Searching among crystals that contain arsenic for a given minimum direct gap

Which of 16 crystals that contain arsenic reaches a minimum direct gap of 1.359 eV, within 0.090 eV, is settled by calculation. With r2SCAN+rVV10 in VASP, the candidates are treated one at a time. The geometry of each crystal comes from an earlier relaxation with PBE, which is a different method from the one used here. Before any calculation, we have the mean atomic mass of each candidate, as listed below.

| candidate | structure | mean atomic mass (u) |
|---|---|---|
| GaIn2AsP2 | Cm | 72.7 |
| In6AsP5 | P3m1 | 76.6 |
| GaIn2As2P | I-4m2 | 80.0 |
| Ga4SbAsP2 | Cm | 67.2 |
| NbAsO4 | Cmcm | 38.6 |
| Al5As3P2 | R3m | 42.2 |
| In5As3P2 | R3m | 86.1 |
| AlIn3AsP3 | R3m | 67.4 |
| Ga6AsN5 | P31m | 46.9 |
| AlIn3Sb3As | R3m | 101.5 |
| Al3GaAs2P2 | Fmm2 | 45.3 |
| Mn2AsCl | P-6m2 | 55.1 |
| Al8GaInAs10 | Cm | 57.5 |
| Y4CdAs4S | R3m | 80.0 |
| Al6AsP5 | P3m1 | 32.6 |
| Li2TaAsO6 | R-3 | 36.6 |

Among crystals that contain arsenic, a higher mean atomic mass has mostly gone together with a smaller minimum direct gap in earlier results, and the search makes use of this. We begin with GaIn2AsP2 and obtain 0.345 eV. Since the value is too low, the next candidate is Mn2AsCl, with a lower mean atomic mass of 55.1 u. Its result is 1.305 eV. The result meets the target of 1.359 eV within the tolerance, and this crystal is the one sought.